For Ga3InCd2O8 (R-3m), the biaxial strain in the (0001) plane that gives a density of 6.52 g/cm³ within 0.02 g/cm³ is determined with PBEsol, using VASP. No settings other than -1.2, 0, +1.2 and +2.4 % can be used for runs.

The first run, at 0 %, gives 6.65 g/cm³. Because stretching a crystal usually lowers its density, and the value so far is too high, the search was moved to +1.2 %. A value of 6.56 g/cm³ was found. The direction of the last step was correct, though not sufficient. At +2.4 %, further along, 6.46 g/cm³ is obtained. 6.52 g/cm³ is bracketed by the results for +1.2 % and +2.4 %, two neighbouring settings, but neither result is within the tolerance, so no setting is found. The nearest result, 6.56 g/cm³, was obtained for +1.2 %. Interpolation along a straight line between the two gives about +1.7 %.

A complete list of the runs, in the order in which they were carried out, is given below.

| strain (%) | density (g/cm³) |
|---|---|
| 0 | 6.65 |
| 1.2 | 6.56 |
| 2.4 | 6.46 |